### Finding a crystal with a wanted volume per atom among crystals of two elements

The question here is which of 15 crystals of two elements has a volume per atom of 26.271 Å³, within 0.600 Å³. We calculate the volume per atom one candidate at a time, with LAK in VASP.

We already have the mean atomic mass of all candidates. Here it is:

```
candidate     structure  mean atomic mass (u)
OsTe2              Pa-3                 148.5
GaN            wurtzite                  41.9
SiC         zinc blende                  20.0
B6O                R-3m                  11.6
Na2Se      antifluorite                  41.7
Nb2C              P-31m                  65.9
Al4Ni3             R-3m                  40.6
LuHf            WC type                 176.7
WSb2               Pa-3                 142.5
CaRh2       cubic Laves                  82.0
Ta2N              P-31m                 125.3
NiCu               R-3m                  61.1
MgSe2              Pa-3                  60.7
GeO2             P3_221                  34.9
RbBr          CsCl type                  82.7
```

In earlier results for crystals of two elements, the volume per atom was mostly larger where the mean atomic mass was higher. We use that to pick the next candidate. First up is Ta2N. The calculation gives a volume per atom of 13.675 Å³. The result is below the target. Next is LuHf, whose mean atomic mass is higher at 176.7 u, and it comes out at 26.293 Å³. That matches 26.271 Å³ within the tolerance, so this crystal is the one, found after two runs.